The question here is which of 13 films that contain oxygen has an ionisation energy of 6.924 eV, within 0.100 eV. The ionisation energy is calculated with PBE in Quantum ESPRESSO, one candidate at a time.

The table below lists the mean nearest-neighbour distance of each candidate, taken from earlier calculations.

| candidate | crystal structure | film | mean nearest-neighbour distance (Å) |
|---|---|---|---|
| LaBO3(010) | P2_1/m | 7.7 Å | 1.570 |
| ZrTiPb2O6(010) | Amm2 | 4.0 Å | 1.984 |
| VInO4(010) | P2/c | 11.5 Å | 1.821 |
| LiAlO2(11-20) | R-3m | 8.5 Å | 1.890 |
| Mg2ZnO3(001) | Immm | 18.1 Å | 2.089 |
| GeSnO4(010) | P2_1/c | 4.7 Å | 1.887 |
| PbSbAsO6(11-20) | P312 | 5.2 Å | 1.891 |
| SiO2(001) | – | 7 Å, O at the surface | 1.586 |
| LiPbIO(010) | C2/m | 10.1 Å | 2.167 |
| LuTaO4(001) | P2/c | 10.5 Å | 1.941 |
| SrO(001) | rock salt | 13.0 Å | 2.535 |
| Ba2TaBiO6(010) | C2/m | 12.2 Å | 2.140 |
| TaNbO5(100) | Pmn2_1 | 7.7 Å | 1.867 |

The choice is guided by what earlier results show for films that contain oxygen: where the mean nearest-neighbour distance is larger, the ionisation energy is mostly lower.

For the first candidate, TaNbO5(100), the ionisation energy comes out as 6.517 eV. The value lies below the target. The next candidate, SiO2(001), has a smaller mean nearest-neighbour distance of 1.586 Å and yields 8.074 eV. A linear estimate from the last two results points to a mean nearest-neighbour distance of about 1.794 Å. The closest candidate left is VInO4(010), at 1.821 Å. It gives 6.919 eV. This crystal is the one the search was for. It took three runs to find it.